I looked for the share of Sn replaced by Al at which the density of V3Sn (Pm-3n) comes to 7.8 g/cm³, within 0.1 g/cm³, using HISS in the unnamed code. The available settings for runs are 0, 25, 50 and 75 %, and no others.

The first run, at 50 %, gives 6.7 g/cm³. This is below the target, and the direction is not yet known. A second run at 25 % gives 7.2 g/cm³.

The value moved toward the target but did not reach it. At 0 %, further along, it is 7.7 g/cm³. That is within the tolerance of the target, so the search ends here.